Calculations with PBEsol in CP2K 2026.2 are used to search 11 films that contain zinc for an electron affinity of 4.245 eV, within 0.060 eV. One candidate is calculated at a time. The crystal structures used here had previously been relaxed with r2SCAN.

The candidates and their band gap, as obtained in earlier calculations, are listed in the table below.

```
candidate           crystal structure    film  band gap (eV)
Zn4SeS3(11-20)                   P3m1   9.6 Å            2.2
ZnSi2SnO6(001)                   C2/c   5.1 Å            4.0
InGaZnO4(11-20)                   R3m   8.3 Å            1.3
ZnCd2Hg3Te3S3(010)                 Cm  13.0 Å            0.5
ZnSe(10-10)                    P6_3mc  10.4 Å            1.4
Zn3TeSeS(100)                    Imm2   4.0 Å            1.9
Zn3SeS2(11-20)                   P3m1   5.8 Å            2.2
MgZn4S5(11-20)                    R3m   7.8 Å            2.6
MgZnO2(11-20)                    P3m1   4.9 Å            2.2
CaZn2P2(11-20)                  P-3m1   6.0 Å            0.8
MgZn2O3(010)                     Imm2  14.5 Å            1.5
```

Among films that contain zinc, a larger band gap has in earlier results mostly gone with a smaller electron affinity. The choice of candidates is guided accordingly.

For InGaZnO4(11-20), the first candidate, the calculated electron affinity is 4.799 eV. Since the result exceeds the target, the next candidate should have a larger band gap. This is Zn4SeS3(11-20) (2.2 eV), which gives 3.708 eV. Using a linear estimate from the last two results, the target corresponds to a band gap of about 1.8 eV. Zn3TeSeS(100) is closest with 1.9 eV, and its calculation yields 3.333 eV. The calculation for Zn3TeSeS(100) runs against the rule of thumb, moving the result away from the target. Other influences besides the band gap must be present. The search continues. To raise the result, the next crystal has a smaller band gap: ZnSe(10-10), at 1.4 eV. Its calculation gives 4.228 eV. This crystal meets the target of 4.245 eV within the tolerance and is the one sought.